Calculations with LAK in VASP 6.6.1, one candidate at a time, are used to find which of 8 films that contain barium has an electron affinity of 2.767 eV, within 0.020 eV. A relaxation with r2SCAN preceded these calculations and provided the crystal structures.

From earlier calculations we already know the band gap of every candidate. These values are collected in the following table.

| candidate | crystal structure | film | band gap (eV) |
|---|---|---|---|
| BaCd2P2(10-11) | P-3m1 | 10.3 Å | 1.66 |
| BaSrTe2(001) | – | 13 Å, Ba at the surface | 2.06 |
| BaCl2(001) | Pnma | 4.7 Å | 6.31 |
| BaCSNCl(010) | P2_1/m | 4.6 Å | 4.64 |
| BaGeO3(001) | P2_12_12_1 | 6.4 Å | 4.19 |
| BaO2(001) | I4/mmm | 13.5 Å | 2.93 |
| Ba2TlPCl2(11-20) | P-6m2 | 8.9 Å | 0.64 |
| Ba2YNbO6(110) | Fm-3m | 12.0 Å | 2.68 |

For films that contain barium, earlier results suggest that the electron affinity tends to be smaller when the band gap is larger. We let this guide the search.

1. For the first candidate, BaCl2(001), we obtain an electron affinity of 1.927 eV.
2. The value falls short, which points to a crystal with a smaller band gap. For Ba2YNbO6(110) (band gap 2.68 eV) the calculation yields 2.776 eV.

That matches the target of 2.767 eV, and the search is complete.